Calculations with PET-OMAD-S in UPET are used to determine the biaxial strain in the (10-10) plane at which Ge3N4 (P31c) has an in-plane stress of 6.0 GPa, within 0.7 GPa. Calculations are available only at -2, -1, +1 and +2 %, so the question can be answered only for these settings.

The search begins at −1 %, where the result is −3.3 GPa. It is known that more stretching needs more tensile stress. With the current value too low, the search therefore continues at +2 %, where the result is 6.3 GPa.

Since the target of 6.0 GPa is met within the tolerance, the search stops here. By interpolation between the runs, the value of exactly 6.0 GPa corresponds to about +1.91 %.